The question is which strain along [110] under uniaxial stress brings the uniaxial stress of CdTe (zinc blende) to -0.700 GPa, with a tolerance of 0.070 GPa. It is answered with bond-order calculations in LAMMPS. Results can be obtained for -1.6, -0.8, +0.8 and +1.6 %, and for no setting in between or beyond.

The initial run is at +0.8 %. It gives 0.343 GPa. The value so far is too high. Since more stretching needs more tensile stress, the next setting is -0.8 %, which gives -0.348 GPa. From a straight line through the two latest points, the target lies at about -1.62 %. At -1.6 %, the nearest setting, the result is -0.700 GPa. With this result the target of -0.700 GPa is met within the tolerance, after three runs in total.